Using SIESTA 5.4.2 with PBE, we search for the pressure at which the lattice parameter c of Li4BrCl3 (R-3m) equals 35.114 Å, allowing 0.100 Å. Runs can be performed at 0, 2, 4 and 8 GPa, but not at any intermediate setting.

Our first run is at 2 GPa and gives 35.728 Å. Given that pressure usually shortens the lattice parameters, we step from a result that is too high to 8 GPa. There we find 34.252 Å. By a linear estimate the target lies near 4.5 GPa. The nearest setting we can use is 4 GPa, which gives 35.139 Å. This lies within the tolerance, which completes the search.